I want the pressure at which SrFeNO2 (P4/mmm) has a maximum atomic spin moment of 1.88 μB, to within 0.01 μB. To find it, I run PBEsol calculations in VASP 6.6.1. I can only carry out calculations at 0, 2.5, 5 and 7.5 GPa and at no other setting.

My first calculation is at 5 GPa, and the result is 1.83 μB. Too low. I need a second run to see which way to move, and at 0 GPa I obtain 1.92 μB. From the last two points, a straight line gives roughly 2.2 GPa. The closest setting I can use is 2.5 GPa, and it gives 1.88 μB. This is within the tolerance, so the search ends here after three runs.